This search looks for the pressure that gives Hf4Ti4CN7 (Amm2) a lattice parameter b of 8.7698 Å, within 0.0090 Å. All runs use PBEsol in VASP 6.6.1. Runs can only be done at the following settings: 0, 5, 10 and 20 GPa.

The first result, at 10 GPa, is 8.6658 Å. Given that pressure usually shortens the lattice parameters, and with the last value too low, the search moves on to 0 GPa. That run gives 8.7645 Å. That lands within the tolerance, so we are done after two runs.